At which biaxial strain in the (10-10) plane does the density of TaNbN2 (P-6m2) reach 11.447 g/cm³, to within 0.030 g/cm³? Calculations with PBEsol in Quantum ESPRESSO 7.5 answer this. The choice is restricted to 0, +1.2, +2.4 and +3.6 %.

Starting at 0 %, the value comes out at 12.017 g/cm³. The value so far is too high. Since stretching a crystal usually lowers its density, the next setting is +1.2 %, on the side this points to. It gives 11.825 g/cm³. Drawing a straight line through the last two results puts the target near +3.6 %. At +3.6 %, the nearest available, the value is 11.448 g/cm³. This is close enough: 11.448 g/cm³ at +3.6 %. Three runs were needed.